**Point defects in crystals that contain oxygen with a target maximum gap near the Fermi level: a computational search**

To identify which of 8 point defects in crystals that contain oxygen has a maximum gap near the Fermi level of 1.6 eV within 0.1 eV, we compute the maximum gap near the Fermi level of individual candidates sequentially with rSCAN in VASP. Earlier calculations provide the distance to the site's neighbours for every candidate, as summarised in the following table.

```
candidate	crystal structure	defect	mean distance to neighbours (Å)
Mg3GaInO6	R3m	P-doped, cell of 33 atoms	2.4145
Sr2CaO3	P-3m1	16.7% N, −2.4% biaxial strain in the (0001) plane	2.5880
HfGeO4	P6_3mc	Bi-doped, cell of 36 atoms	2.0815
TiO2	rutile	12.5% In, +1.2% biaxial strain in the (001) plane	2.1260
MgO	rock salt	12.5% Bi	2.3604
LiVO3	R-3	25% Pb	2.4724
ZrO2	I4_1/amd	25% F	2.1915
SiO2	rutile	25% Se	1.9724
```

Among point defects in crystals that contain oxygen, previous calculations indicate that a larger distance to the site's neighbours generally accompanies a smaller maximum gap near the Fermi level, and the selection is made accordingly.

Calculation of the maximum gap near the Fermi level of Bi-doped HfGeO4, the first candidate, gives 3.4 eV.

With the result too high, Sr2CaO3 with 16.7% N is selected for its larger distance to the site's neighbours (2.5880 Å). Its calculated value is 1.6 eV.

This identifies the crystal sought, and no further candidates need to be examined.